We want to find the thickness of a film with (001) faces at which SrSi (Cmcm) has a work function of 2.90 eV, give or take 0.01 eV. The runs use PBE in GPAW. The set of settings that can be run is fixed to 6.1, 8.1, 10.1 and 12.2 Å.

The first run, at 6.1 Å, gives 3.01 eV. With the first run at the end of the range already too high, every remaining candidate lies on one side. The workflow picks 8.1 Å and obtains 2.95 eV.

We keep going the same way, now to 12.2 Å, since the last step did not reach the target. The result is 2.85 eV. With the target bracketed by 8.1 Å and 12.2 Å, we pick 10.1 Å from the range between them and obtain 2.89 eV. This is within the tolerance of the target, so the search stops here.

For reference, here are all of the runs from this section in the order they were made.

```
thickness (Å)  work function (eV)
6.1                          3.01
8.1                          2.95
12.2                         2.85
10.1                         2.89
```